# Matching the band gap of LaAlO3 (R-3c) to a goal through the isotropic strain

At what isotropic strain does the band gap of LaAlO3 (R-3c) come to 3.58 eV, within 0.02 eV? Calculations with PBEsol in the unnamed code answer this. The available settings are limited to -3.97, 0, +0.34 and +1.09 %.

The first calculation is done at 0 %. It comes out at 3.94 eV. That is too high, and a single run doesn't tell us which way to go, so a second run is made at +1.09 %. It gives 3.98 eV.

Since the value moved away from the target, we go the other way to -3.97 %, which gives 3.59 eV. The search is complete after three runs. The setting -3.97 % gives 3.59 eV, which meets the target of 3.58 eV.